Calculations with mBJ in VASP are used to answer one question: at which biaxial strain in the (010) plane does Si2SnO6 (C2) reach a band gap of 5.207 eV, within 0.008 eV? A different method, PBE, was used to relax the structures first. The available settings are limited to -2.4, -1.2, 0, +1.2 and +2.4 %. Other settings cannot be computed.

The first run, at −1.2 %, gives 5.349 eV. The result is too high, but one point alone does not show the direction. A second run at −2.4 % gives 5.367 eV. That step took us away from the target. We turn around and try 0 %, obtaining 5.317 eV. We moved in the right direction, but not far enough. So we continue to +2.4 %, which gives 5.207 eV. The result lies within the tolerance, so no further runs are needed.